The task is to find, among 9 crystals of space group Pmm2, a crystal with a density of 12.56 g/cm³, within 0.40 g/cm³. We calculate the density for one candidate after another, with PBEsol in the unnamed plane-wave code. The following table shows the mean atomic mass for all candidates, taken as known.

```
candidate  mean atomic mass (u)
ZrHf2SiO8                    50
InBAsP                       58
RuW2MoC4                     77
Li3Ag3Sn2                    73
Au6GeSn                     172
Au3Sb                       178
CaMnSbBr                     74
NiPtMo2                     111
SrCaPI                       71
```

The choice is guided by what earlier results show for crystals of space group Pmm2. Within this group, a higher mean atomic mass mostly comes with a higher density.

Our starting candidate is Au3Sb. Its density turns out to be 15.46 g/cm³. We are above the target, and a crystal with a lower mean atomic mass comes next: Au6GeSn, at 172 u. Its result is 15.96 g/cm³. The result for Au6GeSn moved away from the target, against the rule of thumb, so the mean atomic mass is not all that counts. We continue the search. Since the value is too high, the next candidate should have a lower mean atomic mass. We take NiPtMo2, with 111 u, which gives 13.30 g/cm³. This is too high, so we turn to a crystal with a lower mean atomic mass: RuW2MoC4, whose mean atomic mass is 77 u. It gives 12.63 g/cm³. The result lies within the tolerance, which makes this the crystal sought. No further candidates need to be checked.